**Finding the pressure that gives Sr2ZrTiO6 (I4/m) the wanted lattice parameter a**

We want to find the pressure at which Sr2ZrTiO6 (I4/m) has a lattice parameter a of 5.654 Å, within 0.004 Å. The runs are done with rigid-ion Morse in LAMMPS. Keep in mind that calculations are available only at 0, 1.5, 3 and 6 GPa, so the answer has to be one of these settings.

Starting at 0 GPa, we find 5.691 Å.

So far the result is too high. Recall that pressure usually shortens the lattice parameters. Following that, we try 3 GPa next and obtain 5.653 Å.

That is within the tolerance, which ends the search after two runs.

For the record, interpolation between the runs places exactly 5.654 Å near 2.92 GPa.